I looked for the biaxial strain in the (0001) plane at which the mean nearest-neighbour distance of Ti2Ta3WN6 (P3) hits 2.0822 Å (tolerance 0.0020 Å), using PBE in VASP 6.6.1. Runs are only available at -1.2, 0, +1.2 and +2.4 %.

I started at +1.2 % and got 2.0655 Å. The value is too low, and since stretching a crystal usually moves its atoms apart, the next run uses +2.4 %. It gives 2.0817 Å. Close enough to 2.0822 Å, so that ends the search after two runs.